To find where the mean nearest-neighbour distance of ZrRuPb2O6 (Fm-3m) comes to 2.155 Å, within 0.001 Å, we vary the pressure and calculate each setting with r2SCAN in VASP 6.6.1. Only the settings 0, 2, 4 and 8 GPa are available for calculation.

Starting at 0 GPa, we get 2.162 Å.

The value so far is too high. Since pressure usually brings the atoms closer together, the next run moves to 4 GPa, which gives 2.148 Å.

Fitting a straight line to the last two runs, we expect the target at about 2.0 GPa. The run at 2 GPa, the nearest setting, returns 2.155 Å.

This result lies close enough to the target of 2.155 Å, and the search ends after three runs.